Among 16 crystals that contain titanium, we look for one with a formation energy of -0.42 eV/atom, within 0.07 eV/atom. Each candidate is calculated in turn, using PET-OMAD-S in UPET. Earlier calculations give the following values of volume per atom for the candidates.

| candidate | volume per atom (Å³) |
|---|---|
| TiPbN2 (P4/nmm) | 14.0 |
| Hf2TiIrSi4 (Pm) | 15.3 |
| TiAl3 (I4/mmm) | 15.6 |
| Ti2CuRu (P4mm) | 14.0 |
| HfTiVN3 (P3m1) | 9.7 |
| TiMo3N4 (C2/m) | 9.7 |
| Ti3Ge2SnC2 (P3m1) | 17.1 |
| Zr2Ti2CN3 (R3m) | 10.7 |
| Zr2Ti2NbN5 (Immm) | 10.6 |
| HfTiNbC3 (I4mm) | 11.1 |
| TiTaC2 (Pmm2) | 10.9 |
| TiMoN (R3m) | 11.9 |
| TiMo2 (Fmmm) | 15.4 |
| HfTi3Si4 (Pm) | 15.1 |
| Ti6Ta5NbAl12 (I4/mmm) | 16.1 |
| TiW6 (Fmmm) | 15.7 |

We choose with a rule drawn from earlier results for crystals that contain titanium: a larger volume per atom mostly means a higher formation energy.

The search begins with Zr2Ti2CN3, which gives -1.69 eV/atom.

Too low. The next candidate, Ti6Ta5NbAl12, has a larger volume per atom (16.1 Å³) and gives -0.32 eV/atom.

From a straight line through the last two results, the target should lie at a volume per atom of about 15.7 Å³. Among the remaining crystals, TiW6 is closest with 15.7 Å³. Its result is -0.01 eV/atom.

The result for TiW6 runs against the guide and away from the target, which shows that the volume per atom alone does not settle the matter. The search continues. To bring the value down, we pick TiPbN2, whose volume per atom of 14.0 Å³ is smaller. This yields -0.74 eV/atom.

Fitting a straight line to the last two results gives a volume per atom of about 14.7 Å³ for the target. The best match left is HfTi3Si4, with 15.1 Å³, and it gives -0.85 eV/atom.

Here the rule of thumb fails, since HfTi3Si4 moves the result away from the target. We bear in mind that the volume per atom is not all that counts and continue. To bring the value up, we pick TiAl3, whose volume per atom of 15.6 Å³ is larger. This yields -0.41 eV/atom.

The search is therefore over: this crystal meets the requirement.